# Tuning the volume per atom of KNaI2 (R-3m) by varying the biaxial strain in the (0001) plane

Runs with PBEsol in SIESTA are to find the biaxial strain in the (0001) plane at which the volume per atom of KNaI2 (R-3m) is 38.07 Å³, within 0.10 Å³. The settings are limited to -3, -1.5, 0, +1.5 and +3 %.

Start at 0 %, giving 37.51 Å³.

Stretching a crystal usually gives it more volume. With the value too low, this points to +1.5 %, which gives 38.02 Å³.

This lies within tolerance. No further runs are needed.